### Density of BaNi2As2 (I4/mmm) as a function of strain along [001] under uniaxial stress

Here the density of BaNi2As2 (I4/mmm) should come out at 6.670 g/cm³, within 0.004 g/cm³. The unknown is the strain along [001] under uniaxial stress. We search for it with MACE-MPA-0 runs in MACE 0.3.16. Only a fixed set of settings is allowed: -2, -1, 0, +1 and +2 %.

At 0 %, the starting point, the value is 6.651 g/cm³. The current value is too low. It is known that stretching a crystal usually lowers its density. This points towards −1 %, which gives 6.673 g/cm³. That lies within the tolerance. The search is complete after two runs.